Question: at which strain along [0001] under uniaxial stress does the transverse strain of TaNb3N4 (P-6m2) reach 0.363 %, within 0.030 %? Calculations with PET-OMAD-S in UPET are used to find out. The available settings are -1.5, -0.75, +0.75 and +1.5 %, and no others can be run.

Run 1, at +0.75 %, yields -0.159 %. So far the value is too low. Known from physics: a crystal that is stretched in one direction usually shrinks across it. Next run uses -1.5 % and gives 0.351 %. That is within the tolerance of the target, so the search stops here.